**Selection among films with (311) faces by surface energy**

Among 11 films with (311) faces, a crystal is sought whose surface energy is 1.075 J/m² ± 0.070 J/m². Candidates are calculated one by one with PET-OMat-S in UPET.

For each candidate, the mean nearest-neighbour distance is available from earlier calculations. The values are these:

| candidate | crystal structure | film | mean nearest-neighbour distance (Å) |
|---|---|---|---|
| Ni3Si(311) | Cu3Au type | 6.3 Å | 2.28 |
| Ni(311) | fcc | 11.5 Å | 2.43 |
| CoSi2(311) | fluorite | 8.0 Å | 2.30 |
| Co3Rh(311) | Cu3Au type | 5.4 Å | 2.43 |
| Co(311) | fcc | 13.8 Å | 2.44 |
| Mg2Si(311) | antifluorite | 11.4 Å | 2.64 |
| Mg2Ge(311) | antifluorite | 17.3 Å | 2.69 |
| Fe3Pt(311) | Cu3Au type | 5.5 Å | 2.55 |
| Au(311) | fcc | 6.2 Å | 2.71 |
| Na2Te(311) | antifluorite | 8.7 Å | 2.95 |
| Ni3Ge(311) | Cu3Au type | 6.4 Å | 2.39 |

The choice is guided by earlier results for films with (311) faces, in which a larger mean nearest-neighbour distance was mostly accompanied by a lower surface energy. Calculation begins with Fe3Pt(311), which gives 2.224 J/m². Since the value lies above the target, Au(311) is chosen for its larger mean nearest-neighbour distance of 2.71 Å. It yields 0.793 J/m². A linear estimate gives about 2.68 Å for the mean nearest-neighbour distance required. Among the candidates not yet calculated, Mg2Ge(311) is closest at 2.69 Å. Its result is 1.035 J/m². This crystal is the one sought, and the search ends after three runs.